Choosing the biaxial strain in the (001) plane that gives GeC (zinc blende) a wanted birefringence

This search concerns GeC (zinc blende) and its birefringence. The target is 0.00, with a tolerance of 0.01. The setting to vary is the biaxial strain in the (001) plane, and the runs use PBEsol in VASP 6.6.1. The available settings are limited to -2, -1, 0, +1 and +2 %.

The first run is at −2 %. It gives 0.05. With the starting setting at the edge of what is available and its result above the target, the search can only proceed in one direction. It moves to −1 %, where the calculation returns 0.03.

The last step went the right way but not far enough. The next run is at 0 %, further on. It gives 0.00. This value is close enough to 0.00. The search ends after three runs.

The following table collects every run described so far. The rows follow the order of the calculations.

\begin{tabular}{lr}
\hline
strain (\%) & birefringence, extraordinary less ordinary index \\
\hline
-2 & 0.05 \\
-1 & 0.03 \\
0 & 0.00 \\
\hline
\end{tabular}